Using LDA in VASP 6.6.1, we calculate the ionisation energy of one candidate after another from 12 films with (11-20) faces until one comes within 0.07 eV of 4.69 eV. The calculations use structures that had previously been relaxed with PBE. Each candidate's band gap, known from earlier work of this kind, is given in the table that follows.

```
candidate         crystal structure                     film  band gap (eV)
CaMg2Bi2(11-20)               P-3m1                    7.2 Å           0.37
Al2CS(11-20)                   P3m1                    6.9 Å           1.45
Al2AsP(11-20)                   R3m                    7.9 Å           1.21
NaAgBrCl(11-20)                 R3m                    8.3 Å           2.25
CaMg2BiAs(11-20)                  –  10 Å, As at the surface           0.59
AlN(11-20)                 P6_3/mmc                    9.9 Å           2.00
ZnHgSe2(11-20)                 P3m1                    4.2 Å           1.86
In2CS(11-20)                    R3m                   11.5 Å           0.26
Bi(11-20)                      R-3m                    6.9 Å           0.15
BeCdTeSe(11-20)                P3m1                   12.5 Å           1.39
HfSiC2(11-20)                   R3m                    8.3 Å           0.69
Y4CdAs4S(11-20)                 R3m                    9.0 Å           1.07
```

The choice is guided by earlier results for films with (11-20) faces, in which those with a larger band gap mostly have a higher ionisation energy as well.

1. Starting with HfSiC2(11-20), we obtain an ionisation energy of 4.07 eV.
2. The result is below the target. We therefore move to a larger band gap and take BeCdTeSe(11-20) (1.39 eV), which gives 5.70 eV.
3. Assuming a straight line through the last two results gives an estimated band gap of 0.96 eV. Of the candidates still open, Y4CdAs4S(11-20), with 1.07 eV, is closest. It gives 4.69 eV.

This crystal meets the requirement, and the search is complete.